This section concerns the pressure needed for the density of RuGe (P2_13) to reach 10.186 g/cm³, within a tolerance of 0.020 g/cm³. I ran r2SCAN calculations in VASP at successive settings. Calculations can be carried out only at the following settings: 0, 1.5, 3 and 6 GPa.

My first run used 0 GPa and gave a value of 10.072 g/cm³. Given that pressure raises the density, and that the value so far was too low, the appropriate next setting was 1.5 GPa. At this setting I found 10.151 g/cm³.

The result approached the target but did not reach it. Going on to 3 GPa gave 10.228 g/cm³. For the adjacent settings 1.5 GPa and 3 GPa, the results enclose 10.186 g/cm³ but remain outside the tolerance. I found the closest agreement for 1.5 GPa, with 10.151 g/cm³. Linear interpolation between 1.5 GPa and 3 GPa suggests that the target corresponds to about 2.2 GPa.